# Crystals that contain palladium: a search on net spin moment per atom

We look for a crystal among 10 crystals that contain palladium with a net spin moment per atom of 1.662 μB. A deviation of up to 0.060 μB is accepted. Each candidate is calculated separately with Quantum ESPRESSO at the PBEsol level. For each candidate, the density of states near the Fermi level is known from earlier calculations. The table lists these values.

```
candidate   structure  DOS within 0.2 eV of the Fermi level (states/eV per atom)
FePd           P4/mmm                                                        0.6
MnFeNi4Pd2     P4/mmm                                                        0.7
MnFePd6        P4/mmm                                                        0.7
Ni5Pd2           C2/m                                                        1.6
Fe4Ni2PdPt       Pmm2                                                        0.7
Mn3Pd3AsP2        P-6                                                        0.7
Fe2Pd            C2/c                                                        0.9
AlNi6Pd        P4/mmm                                                        1.3
CoAgPdSn           Pm                                                        0.9
Mn2PdPt          Pmmm                                                        0.5
```

In earlier results for crystals that contain palladium, candidates whose density of states near the Fermi level is higher mostly have a net spin moment per atom that is smaller. We rely on this when choosing.

For AlNi6Pd, the first candidate, we get 0.297 μB.

Too low. We move to a lower density of states near the Fermi level and try FePd (0.6 states/eV per atom). The result is 1.629 μB.

This crystal meets the target of 1.662 μB within the tolerance. We stop here, after two runs.